Selecting from sheets that contain selenium by electron affinity

The target is an electron affinity of 5.24 eV, within 0.06 eV. The candidates are 11 sheets that contain selenium. Each run uses PBEsol+D3(BJ) in GPAW 26.7.0 on one candidate. The structures used here come from an earlier relaxation with r2SCAN+D3(BJ). The following table gives the band gap of each candidate. The values come from earlier calculations.

| candidate | form | band gap (eV) |
|---|---|---|
| Bi2Se3 | 2 layers | 0.56 |
| Sn2Se3S | 2 layers | 0.73 |
| In2SeS | 2 layers | 1.19 |
| BiSb3Se6 | single layer | 0.59 |
| Sb2Te2Se | 2 layers | 0.39 |
| AlSe | 4 layers | 1.21 |
| SnSe2 | 4 layers | 0.65 |
| As2Se3 | single layer | 0.67 |
| Ga3InSe4 | 2 layers | 1.29 |
| GeAsSe | 3 layers | 1.67 |
| Sn3Se2S4 | single layer | 0.97 |

Within sheets that contain selenium, the electron affinity is mostly smaller where the band gap is larger. This rule from earlier results directs the search.

The search starts with SnSe2. The result is 5.34 eV. The value is above the target. The next candidate should have a larger band gap. Sn2Se3S has 0.73 eV, and it gives 5.27 eV. This is within the tolerance. This crystal is the one sought.